# Looking among crystals that contain thallium for a given minimum optical phonon frequency

I go through 9 crystals that contain thallium one by one, calculating the minimum optical phonon frequency with PBEsol in VASP, until one is within 1 cm⁻¹ of 51 cm⁻¹. Earlier calculations give the following bulk modulus for the candidates:

| candidate | structure | bulk modulus (GPa) |
|---|---|---|
| TlBiS2 | R-3m | 48 |
| Tl2CuAgTe4 | I-4 | 43 |
| AlTlSb2 | P-4m2 | 44 |
| LuTlTe2 | R-3m | 37 |
| TlCdSbS | R3m | 44 |
| Tl2BrCl | R-3m | 22 |
| AlGaTlP3 | P3m1 | 74 |
| YTlS2 | R-3m | 52 |
| GaTlCu2S4 | I-42m | 76 |

I go by a trend from earlier results for crystals that contain thallium: the ones with a higher bulk modulus mostly also have a higher minimum optical phonon frequency. The first crystal I calculate is LuTlTe2, with a minimum optical phonon frequency of 44 cm⁻¹. The result is too low. Next is YTlS2, with a bulk modulus of 52 GPa, which is higher. It gives 51 cm⁻¹. That is the one. I stop here.